We look for a crystal among 16 crystals that contain cobalt with a density of 10.358 g/cm³, to within 0.300 g/cm³. Each run covers one candidate, with r2SCAN in VASP.

The candidates and their known mean atomic masses are listed below.

```
candidate            mean atomic mass (u)
CoNi3SiGe3 (Pm)                     60.12
CoPtSi2 (P2_1)                      77.55
NaYCo4O8 (F-43m)                    33.97
CoNi4PdSi12 (Cmmm)                  40.95
Hf4CoP (P4/mcc)                    133.98
TaCo3Ru3Mo (P-4m2)                  94.61
CoNi5Ir2Si8 (Pm)                    60.09
Na2Co4CuAgO8 (P-1)                  36.32
NbCo2 (cubic Laves)                 70.26
CoNiRuSi6 (Imm2)                    43.02
Al3CoNiPt (Amm2)                    65.61
CoPdPtSi3 (P4mm)                    74.11
CoNi2 (fluorite)                    58.77
FeCo3 (P4/mmm)                      58.16
Co2GeO4 (spinel)                    36.36
ZrTaCo4Si4 (C2/m)                   62.02
```

Earlier results for crystals that contain cobalt show that those with a higher mean atomic mass mostly have a higher density. This guides the choice.

The first candidate is CoNiRuSi6, with a density of 5.329 g/cm³. Since the value is too low, we pick TaCo3Ru3Mo, whose mean atomic mass is higher at 94.61 u. The result is 12.118 g/cm³. The last two results, joined by a straight line, point to a mean atomic mass near 81.24 u. Among those left, CoPtSi2 at 77.55 u is closest, and it gives 10.286 g/cm³. This is the crystal that was looked for, and the search ends.